Goal: a formation energy of -0.4210 eV/atom, within 0.1000 eV/atom. Candidates: 14 crystals that contain tin. Method: LDA in VASP 6.6.1, one candidate per run.

The table lists the volume per atom for each candidate. These values come from earlier calculations.

```
candidate,structure,volume per atom (Å³)
Pd8Ge4SnPb3,Cm,17.603
Ge7Sn,R3,21.470
Ba2SrCaSn4O12,I4/mmm,13.265
MgGeSn2N4,I-4,13.997
Si4Ge3Sn,Pmm2,22.151
LiScAuSn,F-43m,17.600
MgSn2O4,Imma,13.409
CuAg2Sn,P2_1/m,16.237
Ti3Sn,P6_3/mmc,16.819
Cu3Ag2AuSn2,Pm,15.646
Si11Sn,R3,20.730
Al2SnPbO6,P4/mmm,10.127
Ge3SnSe2S6,R-3m,20.332
Si2GeSn2,Imm2,25.613
```

Among crystals that contain tin, earlier results link volume per atom and formation energy: those with a larger volume per atom mostly have a higher formation energy. This helps us pick.

1. For Si11Sn, the first candidate, the formation energy is 0.0483 eV/atom.
2. The result is above the target. Next: a crystal with a smaller volume per atom, namely Pd8Ge4SnPb3 (17.603 Å³). Result: -0.4240 eV/atom.

So the search ends with this crystal, close enough to -0.4210 eV/atom.